Target volume per atom of FeF2 (rutile): determination of the pressure

At which pressure does the volume per atom of FeF2 (rutile) reach 12.8 Å³, within 0.1 Å³? Calculations with PBE+U in the unnamed code answer this. Settings other than 0, 5, 10 and 15 GPa are not available.

The first run, at 5 GPa, gives 12.3 Å³.

With the value too low and given that pressure lowers the volume per atom, the next run uses 0 GPa. It gives 12.9 Å³. The target 12.8 Å³ is met within the tolerance, which ends the search after two runs.